We determine the strain along [1-100] under uniaxial stress at which NiO (R-3m) has a density of 6.825 g/cm³. The tolerance is 0.005 g/cm³. Calculations use r2SCAN as implemented in the unnamed plane-wave code. Calculations are available only at -2, -1, 0, +1 and +2 %.

The initial setting is 0 %. It yields 6.878 g/cm³. The result to date is too high. The next step follows from the fact that stretching a crystal usually lowers its density. Setting +1 % gives 6.853 g/cm³.

A linear estimate places the target near +2.1 %. The closest available setting is +2 %. The run gives 6.828 g/cm³. The result 6.828 g/cm³ at +2 % lies within the tolerance. The search ends after three runs.

The full sequence of runs is summarized below.

```
strain (%),density (g/cm³)
0,6.878
1,6.853
2,6.828
```